The search varies the biaxial strain in the (001) plane until the mean nearest-neighbour distance of CaF2 (fluorite) matches 2.393 Å within 0.002 Å, using SevenNet-0+D3(BJ) in SevenNet. Runs are possible at -1, 0, +1 and +2 % only.

Starting at 0 %, the calculation gives 2.370 Å.

The current value is too low. It is known that stretching a crystal usually moves its atoms apart. This points the search to +1 %, and the run there gives 2.382 Å.

A linear estimate from the last two runs puts the target near +1.9 %. The run at +2 %, the closest setting available, gives 2.393 Å.

This lies within the tolerance, so the search stops here.